The aim is to identify, among 8 crystals that contain arsenic, a crystal whose maximum zone-centre phonon frequency without LO shift is 437.4 cm⁻¹ within 10.0 cm⁻¹. Calculations with PBEsol in VASP 6.6.1 are performed on one candidate at a time.

For each candidate the bulk modulus is known from prior calculations, as set out below.

| candidate | structure | bulk modulus (GPa) |
|---|---|---|
| In6AsP5 | P3m1 | 65 |
| CaBiAsO6 | P312 | 102 |
| Al3CuAs2S2 | P-4m2 | 80 |
| AlBAs2 | R3m | 90 |
| TaSiAs | P4/nmm | 175 |
| Al4Sb2AsP | Pmm2 | 64 |
| GaIn5SbAs5 | P3m1 | 54 |
| In2AsP | I-42d | 61 |

In crystals that contain arsenic, a higher bulk modulus has usually been associated with a higher maximum zone-centre phonon frequency without LO shift. This observation, limited to crystals that contain arsenic, guides the order in which candidates are examined.

The first calculation concerns GaIn5SbAs5 and yields a maximum zone-centre phonon frequency without LO shift of 242.0 cm⁻¹. As the result is too low, CaBiAsO6 is chosen next, its bulk modulus of 102 GPa being higher. It produces 643.9 cm⁻¹. Joining the last two results by a straight line indicates a bulk modulus of roughly 77 GPa for the target. The nearest remaining candidate is Al3CuAs2S2 (80 GPa), which gives 431.4 cm⁻¹. With this value the search is complete, as this crystal meets the requirement.